This search targets a maximum zone-centre vibration frequency of 283 cm⁻¹, within 2 cm⁻¹, for GaIn3P4 (P-43m), varying the share of P replaced by Sb. All runs use PBEsol in the unnamed plane-wave code. Runs can be performed at 0, 25, 50 and 75 %, and at no other setting.

The first run, at 50 %, gives 295 cm⁻¹.
Too high so far. The direction cannot be inferred from a single run, so the next run is at 25 %, with a result of 308 cm⁻¹.
The linear estimate from the last two runs is about 73 %. The run is made at 75 %, the nearest available setting, and gives 282 cm⁻¹.
This lies within the tolerance of the target value, and the search ends here.